Of 8 crystals that contain chromium, one was sought with a longitudinal speed of sound of 6.520 km/s, within 0.100 km/s. The longitudinal speed of sound was calculated candidate by candidate, using MACE-MPA-0 in MACE 0.3.16.

Known beforehand, the mean atomic mass of each candidate is listed below.

```json
[
  {"candidate": "Hf3CrN4", "structure": "C2/m", "mean atomic mass (u)": 80.4},
  {"candidate": "Cr5Mo3", "structure": "P4/mmm", "mean atomic mass (u)": 68.5},
  {"candidate": "NbCrO4", "structure": "Cmmm", "mean atomic mass (u)": 34.8},
  {"candidate": "TaNbCr2O8", "structure": "Imm2", "mean atomic mass (u)": 42.2},
  {"candidate": "NbCrMo", "structure": "P3m1", "mean atomic mass (u)": 80.3},
  {"candidate": "MnCrB8", "structure": "C2/m", "mean atomic mass (u)": 19.3},
  {"candidate": "LaCrTeO6", "structure": "P-31m", "mean atomic mass (u)": 46.1},
  {"candidate": "ZrTiCr2N4", "structure": "P2/m", "mean atomic mass (u)": 37.4}
]
```

Earlier results for crystals that contain chromium showed that those with a higher mean atomic mass mostly had a lower longitudinal speed of sound. This guided the choice of candidates.

A first calculation on MnCrB8 gave a longitudinal speed of sound of 11.561 km/s.

The last result was above the target. Next was Cr5Mo3, chosen for its higher mean atomic mass of 68.5 u, and it gave 7.019 km/s.

Linear estimate from the last two results: target at a mean atomic mass of about 73.9 u. Closest remaining candidate was NbCrMo (80.3 u). Result: 6.089 km/s.

The search ended without a match. The results so far and the rule guiding the search indicated that the wanted crystal should have a mean atomic mass between 68.5 u and 80.3 u, but none of the untried candidates fell in that range. The closest result was that of NbCrMo, at 6.089 km/s.